For ZrAs2 (Pnma), the share of As replaced by P is varied until the lattice parameter c is within 0.02 Å of 8.80 Å. All runs use PET-OMat-S in UPET. No runs are provided outside the set 0, 37.5, 50, 87.5 and 100 %.

Run 1: 37.5 %, result 8.96 Å. This is too high. A single run does not show which direction lowers the value, so a second run is made at 0 %. It gives 9.11 Å. The last two runs, joined by a straight line, give an estimate of 78 %. At 87.5 %, the nearest setting available, the result is 8.84 Å. The value moved toward the target but did not reach it, so 100 % is tried next. It gives 8.79 Å. With 8.79 Å at 100 %, the target of 8.80 Å is met after four runs.